## Search over biaxial strain in the (10-10) plane for a target density in Ga2InBi3 (P3m1)

Goal: a density of 6.76 g/cm³ (within 0.01 g/cm³) for Ga2InBi3 (P3m1), reached by changing the biaxial strain in the (10-10) plane. Calculations were done with PBE in VASP. Runs were only possible at 0, +0.75, +1.5 and +2.25 %.

At +2.25 %, the first calculation gave 6.64 g/cm³. Because stretching a crystal usually lowers its density and the last result was too low, the next setting followed directly: +1.5 %. Its run gave 6.70 g/cm³.

A straight line through the last two runs reached the target at about +0.75 %. The nearest available setting was +0.75 %, which gave 6.76 g/cm³. The value was within the tolerance, so we stopped after three runs.